The question was what biaxial strain in the (100) plane brings the density of AlIn2SbP2 (Imm2) to 4.57 g/cm³, give or take 0.01 g/cm³. I searched for the answer with PET-OMAD-S in UPET. Runs are possible only at -0.75, 0, +0.75 and +1.5 %.

Starting at 0 %, I got a value of 4.62 g/cm³.

The value so far was too high. Since stretching a crystal usually lowers its density, I knew which side to go to, and the next run at +0.75 % gave 4.57 g/cm³.

This is close enough to 4.57 g/cm³, and the search ended with that run.